# Matching a desired volume per atom within a set of crystals that contain oxygen

Among 14 crystals that contain oxygen, I looked for one with a volume per atom of 15.139 Å³ within 0.200 Å³, calculating the volume per atom with PBE+U in SIESTA for one candidate at a time.

The following table lists the mean atomic mass, already known for every candidate.

| candidate | structure | mean atomic mass (u) |
|---|---|---|
| SrCaTi2O6 | Imm2 | 31.9 |
| ZrHf2TiO8 | I-4 | 52.0 |
| InAgW2O8 | P2 | 59.9 |
| BiVO4 | I4_1/amd | 54.0 |
| CuPb2H4BrClO4 | P4mm | 50.9 |
| NaMnO2 | P-1 | 27.5 |
| TiRuO3 | Cc | 39.4 |
| BaZr2PbO6 | Pmm2 | 62.3 |
| HfSiO4 | F-43m | 45.1 |
| SrTi2PbO6 | Pmm2 | 48.7 |
| ZrTiO4 | P2/c | 33.8 |
| TiSiO4 | Cmmm | 23.3 |
| Sr3HfTi2O9 | P4/mmm | 45.4 |
| ZnCO3 | R-3c | 25.1 |

Within crystals that contain oxygen, earlier calculations show that the volume per atom mostly rises together with the mean atomic mass, such that a higher mean atomic mass means a larger volume per atom. The search followed this trend.

I started the search with SrTi2PbO6, whose volume per atom came out as 12.590 Å³.

That is too low. Moving to a higher mean atomic mass, I calculated InAgW2O8, whose mean atomic mass is 59.9 u, and found 13.019 Å³.

The result lies below the target, which calls for a higher mean atomic mass. I took BaZr2PbO6, at 62.3 u, and its calculation gave 15.139 Å³.

With this result inside the tolerance, I identified this crystal as the one sought.